We want to find the pressure at which TaNbC2 (R-3m) has a volume per atom of 10.906 Å³, within 0.010 Å³. The runs are done with PBEsol in the unnamed plane-wave code. Keep in mind that calculations are available only at 0, 1.5, 3 and 6 GPa, so the answer has to be one of these settings.

At 1.5 GPa, the first calculation yields 10.933 Å³.
So far the result is too high. Recall that pressure lowers the volume per atom. Following that, we try 3 GPa next and obtain 10.885 Å³.
The search ends without a match. The neighbouring settings 1.5 GPa and 3 GPa give results on either side of 10.906 Å³, and both fall outside the tolerance. Of the two, 3 GPa comes closest, at 10.885 Å³. Interpolating linearly between them puts the target at about 2.3 GPa.